Using PET-OMat-S in UPET 0.3.1, we search for the pressure at which the lattice parameter a of AlCd3Ni3As (Pmm2) equals 3.6462 Å within 0.0040 Å. The available runs cover 0, 2.5, 5 and 7.5 GPa, and no other settings.

Starting at 2.5 GPa, we obtain 3.6908 Å. The current value is too high. We know that pressure usually shortens the lattice parameters. That points to 5 GPa as the next setting, and it gives 3.6651 Å. A straight line through the last two runs reaches the target at about 6.8 GPa. The nearest available setting is 7.5 GPa, which gives 3.6448 Å. This lies within the tolerance of the target, so no further runs are needed.